# Searching crystals that contain silicon for one with a wanted formation energy

To find, among 11 crystals that contain silicon, the one with a formation energy of -2.639 eV/atom, within 0.100 eV/atom, I calculated the candidates one by one using PBE+U in VASP.

Each candidate's volume per atom was already available from earlier calculations, and the table below lists them.

```
candidate     structure  volume per atom (Å³)
V2SiO5           Cmc2_1                 11.03
EuSi2B2          I4/mcm                 17.58
Co2Ag2Si2O7        Ama2                 13.27
Gd2Ga6Au2Si3       I4mm                 19.52
EuRuSi             Pnma                 19.18
CaFeSi2O6          C2/c                 11.72
Eu2Co12Si7          P-6                 12.88
RbVSiO4          Pna2_1                 17.38
Ca2EuAl3Si3    P6_3/mmc                 22.81
Sr2MnSi2O8         P4bm                 13.83
CsNiSi3O8            C2                 15.84
```

For crystals that contain silicon, earlier results show the volume per atom and formation energy mostly rise together: where the volume per atom is larger, the formation energy is mostly higher as well. That guided the choice.

1. My first choice was EuSi2B2, and its formation energy turned out to be -0.041 eV/atom.
2. Since the result was above the target, I moved to V2SiO5, with a smaller volume per atom of 11.03 Å³, and got -2.703 eV/atom.

That makes this crystal the one being looked for, and the search stops here.